**The effective hole mass across crystals of four elements and the choice of a candidate**

We search 12 crystals of four elements for a crystal with an effective hole mass of 1.482 mₑ, accepting deviations up to 0.080 mₑ. Each candidate is calculated separately with PBEsol in VASP. The table below gives, for each candidate, the band gap obtained in earlier calculations.

| candidate | band gap (eV) |
|---|---|
| MgCdSi2As4 (I-4) | 1.101 |
| Mn4ZnCdO8 (F222) | 0.747 |
| Sc2Zn2CdO6 (R3m) | 1.391 |
| ScAl2In2N5 (I-4m2) | 1.121 |
| SiGeSn2O8 (P3) | 2.670 |
| Sc2GaAsN4 (Pm) | 1.214 |
| Y3AlInN5 (R3m) | 0.945 |
| Ba3Si6N2O12 (P-3) | 4.647 |
| Zn2CdBr4F2 (I4/mmm) | 1.430 |
| CaAl2SnO6 (R-3) | 4.018 |
| LaLuAl2O6 (Pm) | 2.136 |
| YScInN3 (Cmcm) | 0.527 |

For crystals of four elements, earlier results indicate that a larger band gap mostly comes with a larger effective hole mass, so the next candidate is picked accordingly.

For MgCdSi2As4, with which the search opens, the result is 0.193 mₑ.

To raise the value toward the target, a crystal with a larger band gap is chosen next: SiGeSn2O8, at 2.670 eV, which gives 3.252 mₑ.

By a straight line through the last two results, the target lies near a band gap of 1.762 eV. Zn2CdBr4F2 comes closest among the rest (1.430 eV) and gives 0.894 mₑ.

Since the result lies below the target, we turn to a crystal with a larger band gap, namely LaLuAl2O6 at 2.136 eV. It gives 1.649 mₑ.

The search ends here without a match. Judging from the results so far and the rule that guided the selection, the sought crystal should have a band gap between 1.430 eV and 2.136 eV, yet none of the untried candidates falls within that interval. The closest result was that of LaLuAl2O6, with 1.649 mₑ.